**Setting the minimum direct gap of Si2GeSnO8 (Pm) by varying the strain along [001] under uniaxial stress**

At which strain along [001] under uniaxial stress does the minimum direct gap of Si2GeSnO8 (Pm) come to 4.519 eV, within 0.005 eV? This is determined with GLLB-SC in GPAW. Relaxation of the structures had been carried out beforehand with r2SCAN. Calculations are available for 0, +0.8, +1.6 and +2.4 % only.

The first calculation, at +1.6 %, results in 4.546 eV. With the value too high and only one run available, the direction is unknown. A second run is therefore made at +0.8 %, giving 4.580 eV. A straight line through the last two runs reaches the target at about +2.24 %. The nearest available setting, +2.4 %, gives 4.518 eV. This is within the tolerance, and the search is ended.